We looked for the strain along [100] under uniaxial stress at which the band gap of Al2GaIn3N6 (Cm) comes to 0.80 eV, allowing a tolerance of 0.01 eV. Each run used revPBE in GPAW. The crystal structures were relaxed beforehand with PBEsol, a different method from the one used for the values here. Bear in mind that we can only look at -3, -2, -1 and 0 %, since those are the settings for which runs can be done here.

At 0 %, the starting point, the result is 0.83 eV. The first run sat at one end of the available settings and its value came out too high. That leaves only the settings on one side, so the next run uses −1 %, which gives 0.80 eV. That is close enough to the target of 0.80 eV, and the search ends.